Target: a density of 3.88 g/cm³ for BaCaF4 (P4/mmm), tolerance 0.01 g/cm³. Variable: biaxial strain in the (001) plane. Calculations: MACE-MPA-0 in MACE 0.3.16. The accessible settings are limited to 0, +1, +2 and +3 %.

At +1 %, the first result is 3.99 g/cm³.

Status: too high. Because stretching a crystal usually lowers its density, the search moves to +3 %, which yields 3.88 g/cm³. The result meets the target of 3.88 g/cm³ within tolerance. The search ends after two runs.